The task is to find the biaxial strain in the (10-10) plane that gives GaP (R-3m) a mean nearest-neighbour distance of 2.2728 Å. The result may differ from the target by 0.0010 Å. Each run uses LDA in GPAW 26.7.0. Runs can be carried out at -2.4, -1.6, -0.8 and 0 % and at no other settings.

At -2.4 %, the first run gives 2.2545 Å. The current value is too low. From physics, stretching a crystal usually moves its atoms apart. The search therefore moves to -1.6 %. This run gives 2.2633 Å.

Drawing a straight line through the last two results gives about -0.74 % for the target. The nearest setting available is -0.8 %. It yields 2.2723 Å. This value is close enough to 2.2728 Å. The search ends after three runs.